For InP (wurtzite), the thickness of a film with (10-10) faces is sought at which the band gap comes to 1.522 eV, within 0.040 eV. Each run is a calculation with HSE06@PBE in GPAW 26.7.0. The geometries were not optimised in this step, having previously been relaxed with PBE. The set of settings at which calculations were possible is limited to 3.6, 7.3, 10.9 and 14.6 Å.

Calculated at 7.3 Å, the value is 1.742 eV. The value lies above the target. To establish the direction in which to proceed, a second run is made at 14.6 Å, with the result 1.425 eV. With the target bracketed by the runs at 7.3 Å and 14.6 Å, the next calculation is made at 10.9 Å, within that interval, yielding 1.536 eV. Since this agrees with the target of 1.522 eV to within the tolerance, the search concludes after three runs.